Finding the right biaxial strain in the (100) plane for a target density in Hf3TiN4 (P2_1/m)

At which biaxial strain in the (100) plane does the density of Hf3TiN4 (P2_1/m) come to 12.16 g/cm³, within 0.04 g/cm³? I tried to answer this with PET-OMat-S calculations in UPET. Only the following settings could be computed: -2.4, -1.2, 0, +1.2 and +2.4 %.

I started at 0 % and got 11.82 g/cm³. So far the value was too low. It is well established that stretching a crystal usually lowers its density, so the next setting to try was −2.4 %, and it gave 12.18 g/cm³. This falls within the tolerance, and I stopped there.